### The biaxial strain in the (001) plane at which TiO2 (P4_2/mnm) reaches a target effective hole mass

Runs with PBEsol in GPAW are used to determine the biaxial strain in the (001) plane at which TiO2 (P4_2/mnm) has an effective hole mass of 2.2 mₑ, within 0.1 mₑ. The settings open to calculation are limited to -3, -2, -1 and 0 %.

At -3 %, the first calculation gives 1.7 mₑ. A value below the target from the first run, taken at an end of the range, leaves only one direction open. Next in that direction is -2 %, with a result of 1.9 mₑ. Still short of the target, though in the right direction. Going further, to 0 %, gives 2.8 mₑ. A linear estimate from the last two runs puts the target at roughly -1.3 %. The closest setting available is -1 %, and it gives 2.2 mₑ. This meets the target within the tolerance, so the search is complete after four runs.